I sought the share of Ga replaced by Al at which the Poisson's ratio of Ga3BP3N (Amm2) comes to 0.293 with a tolerance of 0.001, running MACE-MPA-0 calculations in MACE 0.3.16 at several settings. Calculations are available only at the following settings: 0, 33.3, 66.7 and 100 %.

The first run, at 33.3 %, gives 0.277.

That is too low, but from one point alone I cannot tell which direction raises it. I therefore tried 66.7 % and obtained 0.285.

Since the last change brought the value closer but not close enough, I went further, to 100 %, where the result is 0.293.

That is close enough to 0.293, and the search is complete.